This search varies the pressure for CaAl2 (cubic Laves) until its volume per atom comes within 0.040 Å³ of 20.949 Å³. Each run uses PET-MAD-S 1.6 in UPET 0.3.1. Runs are possible only at 0, 0.5, 1, 1.5 and 2 GPa.

Starting at 0 GPa, the calculation returns 21.299 Å³.
With the value too high, the search turns to 0.5 GPa, because pressure lowers the volume per atom. The run gives 21.109 Å³.
A linear estimate places the target at about 0.92 GPa. Since 1 GPa is the nearest available setting, the next run uses it and gives 20.927 Å³.
The value falls within the tolerance. No further run is needed.